## The biaxial strain in the plane normal to [001] at which AlN (wurtzite) reaches the wanted band gap

You wanted to know what biaxial strain in the plane normal to [001] brings the band gap of AlN (wurtzite) to 4.0 eV, give or take 0.1 eV. I ran LDA calculations in the unnamed code to find out. The calculations can only be run at 0, +0.6, +1.2, +1.8 and +3 %.

A first calculation at 0 % came out at 4.4 eV. The first run used a setting at one end of the range, and its result was too high. That leaves only the settings on one side, so I tried +0.6 % next, which gave 4.3 eV. Still short of the target, though heading the right way, so I pushed on to +1.8 % and got 4.0 eV. That falls within the tolerance, so no further runs were needed.